Among 8 crystals of space group P4/nmm that contain nitrogen, one with a shear modulus of 160.9 GPa is wanted. Results within 3.0 GPa count as a match. The shear modulus comes from PBE calculations in the unnamed code, done for one candidate after another.

Earlier calculations provide the formation energy of all candidates. These values are listed below.

| candidate | formation energy (eV/atom) |
|---|---|
| HfTaN | -0.71 |
| TaNbN | -0.69 |
| InAlN2 | -0.25 |
| ScInN2 | -0.75 |
| ScHfN2 | -1.84 |
| HfTiN2 | -1.66 |
| YInN2 | -0.69 |
| NbCr2WN2 | -0.45 |

The choice of candidate follows earlier results. For crystals of space group P4/nmm that contain nitrogen, the shear modulus mostly falls as the formation energy rises. The first crystal to be calculated is YInN2. It gives 98.3 GPa. The value lies below the target. A crystal with a lower formation energy is therefore next. This is ScHfN2, at -1.84 eV/atom. The result is 167.5 GPa. I drew a straight line through the last two results. It meets the target at a formation energy of roughly -1.73 eV/atom. HfTiN2 is nearest to this, with -1.66 eV/atom, and gives 160.3 GPa. This crystal meets the target. No further candidates need to be checked.